# Finding a crystal with a chosen formation energy among crystals that contain titanium

Among 10 crystals that contain titanium, a crystal is sought whose formation energy is −0.602 eV/atom, within 0.100 eV/atom. Each candidate is calculated in turn with PBEsol, using VASP 6.6.1.

Values of volume per atom from prior calculations are available for all candidates:

```
candidate          volume per atom (Å³)
ScTi2AgO6 (I-42m)                10.657
La2MgTiO6 (R-3)                  11.954
ZrTi2Pb3O9 (P4mm)                13.121
Hf4TiNbN6 (P3m1)                 10.874
TiSiGe (C2/c)                    14.645
Ti2Ni (I4/mcm)                   14.312
Hf3Ti2TaN6 (C2/m)                10.593
HfTi2WO8 (Pmmm)                  11.173
TiAl2Ni3 (P-3m1)                 12.151
TiTaSi2 (Pmmm)                   14.816
```

Earlier results for crystals that contain titanium show that those with a larger volume per atom mostly have a higher formation energy. This guides the choice of candidates. The first candidate is ZrTi2Pb3O9, whose formation energy comes out as −2.456 eV/atom. This is too low, so a crystal with a larger volume per atom is taken next: TiSiGe, whose volume per atom is 14.645 Å³. It gives −0.573 eV/atom. This crystal is the one sought, and the search ends here.